The task is to find the thickness of a film with (010) faces at which TiMo2 (P2_1/m) has a density of states near the Fermi level of 1.410 states/eV per atom, to within 0.020 states/eV per atom, using calculations with PBE in SIESTA 5.4.2. The structures entering these calculations come from an earlier relaxation with PBEsol. Only 4.4, 6.6, 8.8 and 11 Å are available as settings for the runs, and any answer must be chosen from among them.

At 6.6 Å, where we start, the calculation gives 1.092 states/eV per atom. The result falls short of the target. To find out which way to move, we need a second run, at 11 Å, and this one gives 1.004 states/eV per atom. Because the result moved away from the target, we switch to the opposite side and run at 4.4 Å, which gives 1.423 states/eV per atom. That is close enough to the target of 1.410 states/eV per atom, and the search stops after three runs.

Here are all the runs from this section, listed in the order they were carried out.

| thickness (Å) | DOS within 0.2 eV of the Fermi level (states/eV per atom) |
|---|---|
| 6.6 | 1.092 |
| 11 | 1.004 |
| 4.4 | 1.423 |